**Searching crystals of space group Pm for a given effective electron mass**

Which of these 14 crystals of space group Pm reaches an effective electron mass of 0.592 mₑ, within 0.040 mₑ? We find out by running PBEsol in SIESTA on one candidate after another.

Here is the minimum direct gap for each candidate, taken from earlier calculations.

| candidate | minimum direct gap (eV) |
|---|---|
| BaCaHf2O6 | 3.73 |
| RbNaH2O2 | 2.55 |
| Si2Ge3SnN8 | 2.23 |
| CsNaH2O2 | 2.61 |
| AlGa3SbAs3 | 0.32 |
| Sc3GaN4 | 1.40 |
| WSiO5 | 2.72 |
| Au2SeC2SN2 | 2.32 |
| NaTlH2O2 | 2.28 |
| Zn3CdO4 | 0.39 |
| Cd4TeSe2S | 0.50 |
| Sr2SeSO6 | 3.41 |
| Al2Ga4SbP5 | 0.58 |
| ScAlGa2N4 | 2.77 |

The choice is guided by earlier results for crystals of space group Pm, in which those with a larger minimum direct gap mostly have a larger effective electron mass.

First up is WSiO5, with an effective electron mass of 2.289 mₑ. Too high, so we move to a smaller minimum direct gap and try AlGa3SbAs3 (0.32 eV), which gives 0.033 mₑ. A linear estimate from the last two results points to a minimum direct gap of roughly 0.91 eV. The closest remaining candidate is Al2Ga4SbP5, at 0.58 eV, which gives 0.150 mₑ. Drawing a straight line through the two latest results, we expect the target near a minimum direct gap of 1.56 eV. We take Sc3GaN4 (1.40 eV) and get 0.576 mₑ. So this is the crystal we wanted, and the search ends here.